This section finds the biaxial strain in the (010) plane that gives Fe3NiB4 (Pm) a maximum atomic spin moment of 1.168 μB. The tolerance is 0.007 μB. PBE calculations in GPAW are used. Runs are possible only at 0, +0.8, +1.6 and +2.4 %.

At +1.6 %, the first run gives 1.121 μB. The value is below the target. To find the direction, we run at 0 % and get 1.025 μB. From a straight line through the last two points, the target lies at about +2.38 %. The run at +2.4 % gives 1.168 μB. The target is met within the tolerance, and the search is complete.

The following table gives every run in sequence.

| strain (%) | max. spin moment of an atom (μB) |
|---|---|
| 1.6 | 1.121 |
| 0 | 1.025 |
| 2.4 | 1.168 |